# Finding the biaxial strain in its plane that gives GaIn3Se3S (single layer) a set electron affinity

For GaIn3Se3S (single layer), the biaxial strain in its plane that gives an electron affinity of 4.20 eV, within 0.01 eV, is sought with PBE calculations in VASP. All crystal structures had first been relaxed with PBEsol. Available settings for runs: -0.75, 0, +0.75 and +1.5 %, and none in between.

Run one: 0 %, with 4.29 eV.

The value exceeds the target, and the right direction is not yet clear. At -0.75 %, the result is 4.20 eV. That is close enough to 4.20 eV, within tolerance, so no further run is made.